Which of 11 crystals of space group Pm has a shear modulus of 20 GPa, within 2 GPa? We calculate the shear modulus with PBEsol in the unnamed plane-wave code, one candidate at a time.

The volume per atom of each candidate is known from earlier calculations and is listed below.

| candidate | volume per atom (Å³) |
|---|---|
| Ba4Cl3F5 | 23.02 |
| Mg2ZnCdTe4 | 32.14 |
| Zn2CdHgSe2S2 | 23.59 |
| Si2SnN4 | 12.02 |
| Sc3AlN4 | 12.38 |
| TaSbO5 | 13.74 |
| LaLu2YO6 | 13.60 |
| Ge5SnN8 | 13.02 |
| AlGaInB5N8 | 8.21 |
| Zr2HfSi3N8 | 13.06 |
| Bi4IBr3O4 | 22.34 |

We can narrow the search with a trend seen in earlier results for crystals of space group Pm: those with a larger volume per atom mostly have a lower shear modulus. We begin with LaLu2YO6. Its shear modulus comes out as 45 GPa. The value lies above the target. We therefore choose a crystal with a larger volume per atom, namely Bi4IBr3O4 (22.34 Å³), which gives 19 GPa. This crystal is the one we were looking for, so the search ends after two runs.